**Finding the biaxial strain in its plane at which SnSeS (single layer) reaches a target band gap**

At which biaxial strain in its plane does the band gap of SnSeS (single layer) come to 1.583 eV, within 0.006 eV? This was determined from HSE06@PBE calculations in GPAW 26.7.0. Each structure had been relaxed with PBEsol before the present calculations. Only the settings 0, +1, +2 and +3 % are accessible in the present set of runs.

We started at 0 %, which gives 1.539 eV. +2 % was tried next, because the first run, made at the end of the range of settings, gave a value that was too low and left candidates on one side only. It gave 1.619 eV. From a straight line through the two most recent points, the target lies at roughly +1.1 %. At +1 %, the closest setting available, we obtain 1.583 eV. The result agrees with the target of 1.583 eV within the tolerance, so the search stopped here.